# Choosing from crystals that contain germanium by minimum direct gap

To find which of 10 crystals that contain germanium comes within 0.1 eV of a minimum direct gap of 1.0 eV, I ran PBEsol in VASP for one candidate at a time. Below is the mean nearest-neighbour distance of each candidate, taken from earlier calculations.

```
candidate          mean nearest-neighbour distance (Å)
Ge2SiN4 (I-42d)                                 1.7735
Si2GeSnO8 (P3)                                  1.6822
TiGe2SnO8 (Cmmm)                                1.9219
Si5Ge3 (P-43m)                                  2.3748
ZrGeO4 (P-42_1m)                                1.9357
ZrSi3GeSnN8 (R3m)                               1.9097
Si3Ge4 (R3m)                                    2.3950
ZrSiGe4N8 (R3m)                                 1.9325
Hf2TiGeO8 (P-42m)                               1.8828
GeSn3O8 (I-42m)                                 1.9397
```

Earlier results for crystals that contain germanium show that those with a larger mean nearest-neighbour distance mostly have a smaller minimum direct gap. I used this to choose the candidates.

I started with TiGe2SnO8. Its minimum direct gap comes out as 1.9 eV.

Since the value is too high, the next choice is GeSn3O8, whose mean nearest-neighbour distance is larger at 1.9397 Å. The result is 1.0 eV.

This crystal is the one being sought, so the search ends after two runs.